# Finding the share of Pd replaced by Ru at which Pd (fcc) reaches a target density of states near the Fermi level

The aim here is to find the share of Pd replaced by Ru at which the density of states near the Fermi level of Pd (fcc) equals 1.44 states/eV per atom to within 0.02 states/eV per atom. The calculations use rSCAN as implemented in VASP 6.6.1. All calculations start from structures relaxed beforehand with PBEsol. Calculations are available only at 25, 50, 75 and 100 %.

The initial run is made at 75 % and gives 1.13 states/eV per atom. The result lies below the target. To find out which way to move, a second run is made at 50 %, giving 1.33 states/eV per atom. A straight line through the last two runs reaches the target at about 36 %. The nearest available setting is 25 %, which gives 1.43 states/eV per atom. The result is close enough to 1.44 states/eV per atom to lie within the tolerance, so the search stops here.